Searching crystals of space group P3m1 for a crystal with a wanted elastic constant C11

Using LAMMPS with Stillinger-Weber, we calculate the elastic constant C11 of 9 crystals of space group P3m1, one at a time, until one reaches 114 GPa within 2 GPa. Earlier calculations provide the following mean nearest-neighbour distances for the candidates.

| candidate | mean nearest-neighbour distance (Å) |
|---|---|
| Zn2TeSe | 2.5099 |
| Hg2TeSe | 2.6772 |
| Cd3HgTe3S | 2.6910 |
| Cd2Hg2Te3Se | 2.7358 |
| Zn3Hg3Se5S | 2.4951 |
| Cd5Hg3SeS7 | 2.5329 |
| Cd2HgSe3 | 2.6217 |
| Cd2HgTe2Se | 2.7063 |
| Zn6CdHgS8 | 2.3624 |

For crystals of space group P3m1, earlier results suggest that the elastic constant C11 is mostly lower where the mean nearest-neighbour distance is larger, and the search follows this trend. The first candidate is Cd2HgTe2Se, with an elastic constant C11 of 75 GPa. Since the value falls short, we try Zn2TeSe, whose mean nearest-neighbour distance is smaller at 2.5099 Å. It gives 132 GPa. Fitting a straight line to the last two results gives a mean nearest-neighbour distance near 2.5719 Å. Running Cd5Hg3SeS7, at 2.5329 Å, yields 109 GPa. We stop the search after three runs. Our results indicate a mean nearest-neighbour distance in the range from 2.5099 Å to 2.5329 Å for the wanted crystal, aiming at 114 GPa. None of the candidates not yet tried falls within this window. Cd5Hg3SeS7's result, 109 GPa, came closest.